Using PBE+D3(BJ) in Quantum ESPRESSO, we search for the pressure at which the lattice parameter b of SiCO4 (Cmmm) equals 6.295 Å within 0.009 Å. At present, runs can be done only at 0, 1, 2 and 3 GPa.

The first result, at 0 GPa, is 6.364 Å.

It is known that pressure usually shortens the lattice parameters. With the value too high, the next setting is 1 GPa, and it gives 6.297 Å.

This is within tolerance of the target, so the search ends.